Target: a band gap of 0.368 eV (tolerance 0.070 eV) for Al4AsP3 (R3m), adjusted through the share of As replaced by Sb. Method: r2SCAN, VASP 6.6.1. Calculations are available only at 0, 33.3, 66.7 and 100 %.

Starting at 0 %, the calculation gives 1.663 eV. A value that is too high at the very end of the range leaves only the settings on one side to be tried, and the search accordingly moved to 66.7 %, where the result was 0.820 eV. Moving on in the same direction to 100 % gives 0.342 eV. This meets the target within the tolerance, so the search terminates. Exactly 0.368 eV is expected at about 98.2 %, as interpolated between the runs.